Screening crystals of space group P1 for a wanted value of the formation energy

Target: a formation energy of −1.9389 eV/atom, within 0.1000 eV/atom, among 11 crystals of space group P1. Method: r2SCAN in GPAW 26.7.0, one candidate per run.

For every candidate, the mean atomic mass is known in advance:

| candidate | mean atomic mass (u) |
|---|---|
| Mg3ZnCl8 | 35 |
| Na4MgZnSi2O8 | 23 |
| Al2In2SbAs2P | 73 |
| Zn2Ag4Si2S5O3 | 52 |
| CuInS2 | 61 |
| ZrZnCu2Se3S | 69 |
| LuScSiGeO7 | 39 |
| MgGeSbAs | 73 |
| Si3Ge2SnPb2C4 | 68 |
| Cd12TeSeS10 | 78 |
| SiGe | 50 |

Among crystals of space group P1, a higher mean atomic mass has mostly gone together with a higher formation energy in earlier results. The search uses this as a guide.

Starting with Zn2Ag4Si2S5O3, the calculated formation energy is −0.9678 eV/atom. Since the value is too high, the next crystal should have a lower mean atomic mass. The choice is Mg3ZnCl8, at 35 u, and it yields −1.8919 eV/atom. This crystal is the one that was looked for, so the search ends here.